Here the task is to pick, out of 12 crystals that contain oxygen, one whose bulk modulus is 160.8 GPa, within 6.0 GPa. Each candidate is run separately with MACE-MPA-0 in MACE. Earlier calculations give the formation energy of every candidate, listed below.

| candidate | formation energy (eV/atom) |
|---|---|
| NbGaPb2O6 (P4/mmm) | -1.953 |
| BaBiAsO6 (P312) | -1.701 |
| BaTiAl2O6 (P4/mmm) | -2.661 |
| LaTa2AlO8 (C2) | -3.124 |
| ScIn3O6 (R3) | -2.195 |
| Zr3NbO8 (I4/mmm) | -3.197 |
| Sc4Cu3AgO8 (R-3m) | -2.467 |
| Cs2NaCuO2 (C2/m) | -1.099 |
| Na6IClO2 (P4/mmm) | -1.461 |
| LaYGa2O6 (P4/mmm) | -2.685 |
| Ba2ZrRuO6 (C2/m) | -2.472 |
| ScGa11Ge6O30 (P1) | -1.990 |

Earlier results for crystals that contain oxygen show that those with a higher formation energy mostly have a lower bulk modulus, which helps guide the choice.

1. A first run on ScGa11Ge6O30 yields 143.1 GPa.
2. Since the result is below the target, I picked ScIn3O6, with a lower formation energy of -2.195 eV/atom, and got 156.2 GPa.

It falls within the tolerance, so the crystal has been found.